Step by step: choosing the pressure for a wanted lattice parameter a in TiSnTe4 (P-3m1)

We searched for the pressure at which TiSnTe4 (P-3m1) had a lattice parameter a of 3.9096 Å, allowing a deviation of 0.0090 Å. All runs used rev-vdW-DF2 in VASP. We could only run calculations at 0, 1.5, 3, 4.5 and 6 GPa, so we limited the search to these settings.

As a starting point we chose 6 GPa. The result was 3.8046 Å. We were too low at this stage. Since pressure usually shortens the lattice parameters, we moved to 3 GPa, on the side that should correct this. That run gave 3.8847 Å. A linear estimate from the last two runs put the target near 2.1 GPa. We used 1.5 GPa, the closest setting we could take, and obtained 3.9274 Å. No available setting gave a value within the tolerance. The target of 3.9096 Å was between the results for 1.5 GPa and 3 GPa, and since these two were neighbours, there was nothing left to test between them. We recorded 1.5 GPa as the closest, with 3.9274 Å, and noted that a straight line between the two results crossed the target at about 2.1 GPa.